The task is to identify, from 8 crystals that contain oxygen, a crystal whose volume per atom equals 14.51 Å³ within 0.40 Å³. I proceed candidate by candidate, calculating the volume per atom with PBEsol in VASP 6.6.1.

For each candidate the mean atomic mass is already known. It is listed in the following table.

```
candidate  structure  mean atomic mass (u)
TlPO3        P-42_1c                  56.7
GaBiO3          Imma                  65.3
Y3MgO          Pm-3m                  61.4
LaScCO           R3m                  53.0
MgTiO3          R-3c                  24.0
HfRuSn2O6     P4/mmm                  61.3
Sr2SeO        P4/mmm                  67.6
SiSn3O8         C2/m                  42.7
```

In earlier results for crystals that contain oxygen, the mean atomic mass and the volume per atom have mostly risen together, a higher mean atomic mass going with a larger volume per atom. I follow this trend in picking the next candidate.

The search starts with Sr2SeO. Its volume per atom is 24.33 Å³.

Since the value exceeds the target, the next candidate should have a lower mean atomic mass. I chose SiSn3O8 (42.7 u) and obtained 11.00 Å³.

On a linear estimate, the target corresponds to a mean atomic mass of about 49.3 u. Among the candidates not yet tried, LaScCO is closest with 53.0 u. Its result is 14.97 Å³.

In all, I made three runs in this search. On the evidence of those runs and of the rule by which candidates were chosen, the crystal I was seeking should have a mean atomic mass between 42.7 u and 53.0 u, but no candidate left untried lies in that interval. The closest value among my results was 14.97 Å³, obtained for LaScCO.